# Crystals of space group Cm: screening for a target formation energy

The task is to find which of 10 crystals of space group Cm has a formation energy of -0.7839 eV/atom, within 0.0300 eV/atom. The formation energy is calculated for one candidate at a time with PBE in VASP 6.6.1.

The mean atomic mass is already known for every candidate and is listed below.

| candidate | mean atomic mass (u) |
|---|---|
| ScAl3In2N6 | 36.63 |
| TaNbSbPS2 | 81.78 |
| BiSb7Te3Se3 | 120.07 |
| AlGa2InSe6 | 75.51 |
| Zn3CdHg2Se3S3 | 86.90 |
| In4SbAs2P | 95.23 |
| AlGa3In3BN8 | 43.97 |
| Na4SiGeSO5 | 25.39 |
| Fe5W3Mo2P6 | 75.53 |
| TaNbCN | 74.97 |

For crystals of space group Cm, previous results indicate that the formation energy is mostly higher when the mean atomic mass is higher. This is used to order the candidates.

The search began with AlGa3In3BN8. Its formation energy came out as -0.2102 eV/atom. The value lies above the target. The next calculation was for Na4SiGeSO5, which has a lower mean atomic mass (25.39 u), and the result was -1.8216 eV/atom. The straight line through the two latest results met the target at a mean atomic mass of about 37.36 u, and ScAl3In2N6, at 36.63 u, was the nearest candidate left. It gave -0.8678 eV/atom. The search ends here without a match. On the results so far and the rule that guided the search, the wanted crystal should have a mean atomic mass between 36.63 u and 43.97 u, yet none of the untried candidates falls in that range. The closest result was that of ScAl3In2N6, at -0.8678 eV/atom.